### The biaxial strain in the (0001) plane at which GaBAsN (P-6m2) reaches a given volume per atom

Task: find the biaxial strain in the (0001) plane at which GaBAsN (P-6m2) has a volume per atom of 15.69 Å³, within 0.02 Å³. The runs use LDA in CP2K. Runs are possible only at -1, -0.5, 0, +0.5 and +1 %.

Start at 0 %. The result is 15.48 Å³.

The result is too low. Recall that stretching a crystal usually gives it more volume. We therefore try +0.5 % and get 15.61 Å³.

Draw a straight line through the last two results. It meets the target near +0.81 %. So the next run is at +1 %, which gives 15.73 Å³.

No setting meets the target. The settings +0.5 % and +1 % are neighbours, and 15.69 Å³ lies between their results. Neither is close enough. The nearest is +1 %, which gives 15.73 Å³. Linear interpolation puts the target at about +0.83 %.

The runs are collected in the following table, in the order they were made.

```json
[
  {"strain (%)": 0, "volume per atom (Å³)": 15.48},
  {"strain (%)": 0.5, "volume per atom (Å³)": 15.61},
  {"strain (%)": 1, "volume per atom (Å³)": 15.73}
]
```